We used SevenNet 0.13.0 with SevenNet-l3i5 to work out which biaxial strain in the (001) plane gave SiGeO4 (Cmmm) a density of 5.13 g/cm³, allowing 0.01 g/cm³ either way. Only the settings -0.8, 0, +0.8 and +1.6 % are admissible for the calculations.

The first run, at 0 %, gave 5.19 g/cm³. Since stretching a crystal usually lowers its density, and our value was too high, we went to +0.8 % next. It came out at 5.13 g/cm³. That fell inside the tolerance, and we were done after two runs.